Using GPAW with PBE, we calculate the density of 13 crystals of space group C2/m one by one until one comes to 6.995 g/cm³, within 0.300 g/cm³.

The following table gives the known mean atomic mass for all candidates.

| candidate | mean atomic mass (u) |
|---|---|
| Ca4CSI2 | 57.3 |
| W5Mo2 | 158.7 |
| Sr2LaTaAs4 | 99.3 |
| Co3Ni2Si10 | 38.3 |
| FeCo | 57.4 |
| Ti3Ta2NbC6 | 55.9 |
| TaMoAs3 | 100.3 |
| NbTe2 | 116.0 |
| Sc2CoIrO6 | 43.7 |
| FeNi2Pt | 92.1 |
| Ge3SnO8 | 38.7 |
| Si4C | 24.9 |
| RhRu | 102.0 |

For crystals of space group C2/m, earlier results link a higher mean atomic mass to a higher density in most cases. Candidates are picked with this in mind. Starting with Ti3Ta2NbC6, we obtain 8.644 g/cm³. To bring the value down, the next candidate has a lower mean atomic mass. This is Ge3SnO8 at 38.7 u, giving 6.173 g/cm³. Linear estimate from the last two results: a mean atomic mass of about 44.4 u. The nearest remaining candidate, Sc2CoIrO6 at 43.7 u, gives 6.849 g/cm³. That meets the target of 6.995 g/cm³ within the tolerance. The search ends here, after three runs.